# Exercise: the biaxial strain in the (0001) plane that gives MgZnO2 (R-3m) a chosen volume per atom

Problem: for MgZnO2 (R-3m), which biaxial strain in the (0001) plane brings the volume per atom to 9.583 Å³ within 0.030 Å³? Each trial is an LDA calculation in VASP. Only the settings 0, +1.5, +3 and +4.5 % can be used for runs.

We begin at 0 % and obtain 9.217 Å³.

With the value too low and given that stretching a crystal usually gives it more volume, the search moves to +3 %. Result: 9.588 Å³.

This matches 9.583 Å³ within the tolerance, which ends the search.

By interpolating between runs, the value 9.583 Å³ itself falls at about +2.96 %.